The question was at which pressure the lattice parameter a of TaNb3As2N2 (Cm) would come to 11.381 Å, with a tolerance of 0.005 Å. Calculations with PET-OMat-S in UPET were used to answer it. Runs were limited to 0, 1.5, 3 and 4.5 GPa, and the answer was sought among these settings only.

Starting at 0 GPa, the calculation returned 11.475 Å.

The result was too high, and it is known that pressure usually shortens the lattice parameters. The search therefore moved to 1.5 GPa, which gave 11.443 Å.

From the last two runs, a linear estimate placed the target near 4.4 GPa. We used the closest available setting, 4.5 GPa, and obtained 11.382 Å.

That result was close enough to 11.381 Å, so the search stopped after three runs.

All runs made so far are collected in the following table in the order they were carried out.

| pressure (GPa) | a (Å) |
|---|---|
| 0 | 11.475 |
| 1.5 | 11.443 |
| 4.5 | 11.382 |